Using PBE in GPAW, candidates from 10 crystals that contain zirconium are calculated one after another to find a formation energy of -3.11 eV/atom, within 0.09 eV/atom. The following table gives the mean atomic mass of each candidate, which is already known.

```json
[
  {"candidate": "ZrSnPb2O6", "structure": "Pmm2", "mean atomic mass (u)": 72},
  {"candidate": "MgZrIr6Si4", "structure": "P6/mmm", "mean atomic mass (u)": 115},
  {"candidate": "ZrNb2C3", "structure": "P-3m1", "mean atomic mass (u)": 52},
  {"candidate": "ZrSi3O8", "structure": "P3m1", "mean atomic mass (u)": 25},
  {"candidate": "K2ZrZnO4", "structure": "F-43m", "mean atomic mass (u)": 37},
  {"candidate": "Zr2InAu2", "structure": "P4/mbm", "mean atomic mass (u)": 138},
  {"candidate": "Sr2ZrSnO6", "structure": "C2/m", "mean atomic mass (u)": 48},
  {"candidate": "ZrTiO4", "structure": "Pmc2_1", "mean atomic mass (u)": 34},
  {"candidate": "ZrAl2PbSe6", "structure": "I-42m", "mean atomic mass (u)": 83},
  {"candidate": "ZrHfGe2S8", "structure": "Immm", "mean atomic mass (u)": 56}
]
```

Earlier results for crystals that contain zirconium show that those with a higher mean atomic mass mostly have a higher formation energy, and this guides the choice.

First in line is Zr2InAu2, whose formation energy is -0.51 eV/atom. The value lies above the target, so the search turns to a lower mean atomic mass and takes Sr2ZrSnO6, at 48 u. This gives -2.77 eV/atom. Linear estimation from the last two results suggests a mean atomic mass of about 34 u. With 34 u, ZrTiO4 is the nearest candidate left. It yields -3.16 eV/atom. That value lies close enough to -3.11 eV/atom, and this crystal ends the search after three runs.